The question here is which of 9 crystals of space group I-42m reaches a band gap of 1.81 eV, within 0.08 eV. Candidates are calculated one after the other with PBE, using CP2K. The following table collects the volume per atom of the candidates, as found in earlier calculations.

| candidate | volume per atom (Å³) |
|---|---|
| In4SbAs2P | 30.626 |
| KScTi2O6 | 11.258 |
| CaTi2PbO6 | 12.098 |
| Zr3HfO8 | 11.414 |
| Al4SbAs2P | 24.398 |
| ZrZnCu2Se4 | 23.996 |
| ScCd2CuS4 | 23.654 |
| Ga4SbAs2P | 24.638 |
| CdCu2SnTe4 | 31.664 |

Among crystals of space group I-42m, earlier results suggest that the band gap mostly falls as the volume per atom rises. The search uses this to choose the next candidate. In4SbAs2P is calculated first, with a result of 0.00 eV. That is below the target. The next candidate therefore has a smaller volume per atom: ScCd2CuS4, at 23.654 Å³, which gives 1.14 eV. To bring the result up, the search picks a crystal with a smaller volume per atom: CaTi2PbO6 (12.098 Å³). It gives 1.82 eV. The search stops here, since this crystal is the one that was looked for.